Using CHGNet 0.3.0 in the chgnet package, the volume per atom of ScGaIn2N4 (I-4) is calculated at several values of the biaxial strain in the (100) plane until it comes to 14.69 Å³, within 0.01 Å³. The calculations are limited to 0, +0.8, +1.6 and +2.4 %, and no other settings are possible.

A first calculation at +1.6 % gives 14.73 Å³. The value so far is too high. Since stretching a crystal usually gives it more volume, the next setting should lie on the side that corrects this, so the next run uses +0.8 %. It gives 14.69 Å³. Since this lies within the tolerance, the setting is accepted and the search ends.